The question is which biaxial strain in the (001) plane brings the band gap of Hf2N2O (C2/m) to 2.342 eV within 0.010 eV. It is answered by runs with r2SCAN in VASP 6.6.1. Runs are possible only at -2, -1, 0, +1 and +2 %.

A first calculation at 0 % yields 2.417 eV.

This is too high. One run does not show which way to go, so a second run follows at +2 %. It gives 2.447 eV.

The direction was wrong, so the next run is at -1 %, on the other side. It gives 2.371 eV.

Joined by a straight line, the last two runs reach the target at about -2.1 %. So the next run is at -2 %, the nearest setting available. It gives 2.304 eV.

The settings -2 % and -1 % are neighbours. The target 2.342 eV lies between their results. Neither result is within the tolerance. The closest is -1 %, with 2.371 eV. A straight line between the two results reaches 2.342 eV at about -1.4 %.